For ZnCdSeS (R3m), the thickness of a film with (11-20) faces that gives a minimum direct gap of 2.06 eV, within 0.04 eV, is sought with PBE calculations in SIESTA. The structures used here were relaxed with r2SCAN in advance. Available settings for runs: 4, 6, 8 and 10 Å, and none in between.

Starting at 10 Å gives 1.74 eV.

The first run sat at the edge of the settings and fell short. Only one side is left to try. 6 Å comes next and yields 2.07 eV.

That meets the target of 2.06 eV within tolerance. The search stops here, after two runs.